Searching crystals of space group P31m for a wanted bulk modulus

Which of 11 crystals of space group P31m has a bulk modulus of 34 GPa, within 6 GPa? We calculate the bulk modulus for one candidate at a time with PET-OMat-S in UPET 0.3.1.

The table below gives the mean nearest-neighbour distance for each candidate, as obtained in earlier calculations.

```
candidate    mean nearest-neighbour distance (Å)
Al6As5P                                    2.442
Hf5NbC3                                    2.248
Al5GaP2N4                                  1.985
AlGa2B3N6                                  1.658
Ga6AsN5                                    2.017
Ni2Cu3PtIr3                                2.594
Al2GaIn9N12                                2.075
In6AsN5                                    2.225
Ga5InAs3P3                                 2.440
Al6AsN5                                    1.952
Mg6Te5Se                                   2.729
```

Within crystals of space group P31m, earlier results show the mean nearest-neighbour distances and bulk moduli mostly moving in opposite directions, with a larger mean nearest-neighbour distance usually meaning a lower bulk modulus. This is what guides our choice.

Ga5InAs3P3 goes first, with a bulk modulus of 62 GPa. Too high, so we move to a larger mean nearest-neighbour distance and try Ni2Cu3PtIr3 (2.594 Å). Its result is 217 GPa. For Ni2Cu3PtIr3 the result moved the wrong way, against the rule of thumb, which shows that the mean nearest-neighbour distance does not settle everything. The search continues. To bring the result down, we choose Mg6Te5Se, whose mean nearest-neighbour distance is larger at 2.729 Å. The calculation gives 37 GPa. The value agrees with the target within the tolerance, and the search is complete after three runs.